At which share of P replaced by As does the lattice parameter b of AlGa3In2P6 (Cm) come to 4.014 Å, within 0.007 Å? Calculations with MACE-MPA-0, carried out in MACE, are used to answer this. Only the settings 0, 16.7, 50, 83.3 and 100 % are available for the runs.

The first run, at 100 %, gives 4.156 Å. The first run, at the extreme setting, gave a value that was too high, which leaves only one direction open. The run at 50 % comes next and yields 4.055 Å. Taking the last two runs and assuming a straight line, the target is expected near 30 %. The nearest possible setting is 16.7 %, and it gives 4.015 Å. This result is acceptable within the tolerance, which ends the search.